### Control of mean nearest-neighbour distance in ZrSeS (single layer) by share of S replaced by Te

At which share of S replaced by Te does the mean nearest-neighbour distance of ZrSeS (single layer) come to 2.77 Å, within 0.01 Å? This question is addressed by PBE calculations performed with Quantum ESPRESSO 7.5. Runs are available exclusively at 0, 25, 50, 75 and 100 %, and no intermediate settings were examined.

The first calculation, at 0 %, gives 2.62 Å. Because the first run, performed at the limiting setting, fell short of the target, the search is confined to one side, and 50 % is evaluated next, yielding 2.67 Å. Although the last step approached the target, it fell short, so a run further on, at 75 %, is made. This yields 2.70 Å. The direction of the last step was correct but its size too small. Continuing to 100 % gives 2.77 Å. As this matches 2.77 Å within the tolerance, the procedure is complete after four runs.